Target minimum direct gap: a search among crystals of space group R3

We are looking among 11 crystals of space group R3 for one with a minimum direct gap of 2.8 eV, give or take 0.1 eV. Candidates are calculated one by one with r2SCAN in the unnamed code.

From earlier calculations, the candidates have the following values of formation energy:

| candidate | formation energy (eV/atom) |
|---|---|
| Cd2SiGeO6 | -1.9184 |
| Ga7As6P | -0.4668 |
| In7As6P | -0.3888 |
| LuAlIn2O6 | -2.6379 |
| Ga5InN6 | -0.5347 |
| Al7As6P | -0.6485 |
| La2ScAlO6 | -3.4457 |
| YGa3O6 | -2.4634 |
| ScAlGa2O6 | -2.7901 |
| ScAlIn2O6 | -2.6443 |
| Al3BiO6 | -2.6442 |

Within crystals of space group R3, the minimum direct gap is mostly smaller when the formation energy is higher, based on earlier results. We lean on that here.

Our first run is on ScAlGa2O6, which gives 4.9 eV. Above target, so on to Al7As6P, where the formation energy is higher (-0.6485 eV/atom). It gives 2.4 eV. The result is below target, so a lower formation energy is called for. YGa3O6 has -2.4634 eV/atom and comes out at 3.9 eV. Since the value is too high, we try Cd2SiGeO6, which has a higher formation energy of -1.9184 eV/atom. Result: 2.8 eV. This is the crystal we were looking for, so the search stops after four runs.